### Selecting from crystals of three elements by band gap

The search covers 8 crystals of three elements. Sought: a band gap of 3.24 eV within 0.10 eV, calculated with LAK in VASP 6.6.1, one candidate per run. Structures: relaxed with PBEsol before these calculations. The mean atomic mass is already known for each candidate:

\begin{tabular}{lr}
\hline
candidate & mean atomic mass (u) \\
\hline
AlGa4Bi5 (I-4) & 135 \\
Pd3Bi2Te2 (R-3m) & 142 \\
Hf2GeO6 (I4/mmm) & 58 \\
CdAs2O6 (P-31m) & 40 \\
Si2GeN4 (P2\_1/m) & 26 \\
B2PN (R3m) & 17 \\
Ta3W3N4 (P4mm) & 115 \\
TaWC2 (R-3m) & 97 \\
\hline
\end{tabular}

For crystals of three elements, mean atomic mass and band gap have mostly moved in opposite directions in earlier results: a higher mean atomic mass, a smaller band gap. Candidates are picked accordingly.

Run 1: Si2GeN4. Result 4.63 eV. Since the value is above the target, Hf2GeO6 follows, with its higher mean atomic mass of 58 u. It gives 0.66 eV. Straight-line estimate: mean atomic mass 37 u. Next: CdAs2O6, at 40 u. Result 3.08 eV. Search ended without a match after three runs. From the results so far and the search rule, the wanted crystal should have a mean atomic mass between 26 u and 40 u, but no untried candidate falls in that range. Closest result: CdAs2O6, at 3.08 eV.